This memo records a search for the share of N replaced by P at which ZrN (NiAs type) has a lattice parameter c of 5.542 Å, within 0.020 Å, using r2SCAN in VASP. The accessible settings are limited to 0, 5.56, 12.5 and 25 %.

A first calculation at 25 % returns 5.825 Å. The first run used an end setting of the range and the result was too high. Only settings on one side remain. The next run uses 5.56 %, which gives 5.541 Å. This satisfies the tolerance, so no further runs are needed. Total: two runs. For reference, interpolating between runs gives about 5.63 % for exactly 5.542 Å.